# Looking through films with (11-20) faces for a set value of ionisation energy

This search goes through 9 films with (11-20) faces one at a time, calculating the ionisation energy with PBE in SIESTA, until one reaches 5.245 eV within 0.030 eV. Before these calculations, all structures were relaxed with PBEsol. Values of band gap already calculated for the candidates:

```
candidate           crystal structure    film  band gap (eV)
Ga2SbAs(11-20)                    R3m   8.3 Å           0.87
LiNbO3(11-20)                     R3c  10.3 Å           3.06
Al3In2As5(11-20)                  R3m   4.1 Å           1.84
AlGaInAs3(11-20)                 P3m1   6.2 Å           0.37
SrAl2Si2(11-20)                 P-3m1   8.4 Å           0.43
InN(11-20)                   wurtzite   7.1 Å           0.65
Cd2Pb3Te4Se(11-20)               R-3m   6.6 Å           0.24
CdHg2Te3(11-20)                  P3m1   4.6 Å           1.86
AlGa3AsP3(11-20)                  R3m   7.8 Å           1.19
```

Previous results suggest that, for films with (11-20) faces, the ionisation energy is mostly higher where the band gap is larger. Candidates are picked with this in mind. First up is Ga2SbAs(11-20), which gives 4.604 eV. The value falls short, so we pick Al3In2As5(11-20), with a larger band gap of 1.84 eV. Result: 5.287 eV. Above target, hence a candidate with a smaller band gap: AlGa3AsP3(11-20), with 1.19 eV, giving 5.263 eV. That is the one. Three runs in all.